Among 11 crystals of space group Amm2 that contain sulfur, one with a volume per atom of 20.6 Å³ within 0.3 Å³ is sought. Each candidate is calculated separately using rev-vdW-DF2 in VASP 6.6.1. The following table gives the known mean atomic mass of every candidate.

| candidate | mean atomic mass (u) |
|---|---|
| WMoS6 | 59 |
| CdSnTeS | 98 |
| ZnPbSeS | 96 |
| Hg2SeS | 128 |
| SnPbTeS | 121 |
| AgAu3S8 | 80 |
| MgPb5Se2S4 | 112 |
| Zn2SeS | 60 |
| SnPbSeS | 109 |
| Cd2SeS | 84 |
| Sn6Se5S | 95 |

For crystals of space group Amm2 that contain sulfur, earlier results indicate that the volume per atom is mostly larger when the mean atomic mass is higher. This rule guided the next choice. The first calculation is for Hg2SeS and gives 23.8 Å³. Because the result is too high, SnPbSeS is calculated next, as its mean atomic mass of 109 u is lower. It gives 26.5 Å³. This result for SnPbSeS does not follow the rule of thumb, as it is further from the target. Other factors besides mean atomic mass must matter. Since the value is too high, the next candidate should have a lower mean atomic mass. Zn2SeS (60 u) is chosen and gives 20.0 Å³. Too low a value calls for a higher mean atomic mass. The next candidate, AgAu3S8 with 80 u, gives 20.5 Å³. The search ends here, as this crystal fits the target. In total, four runs were made.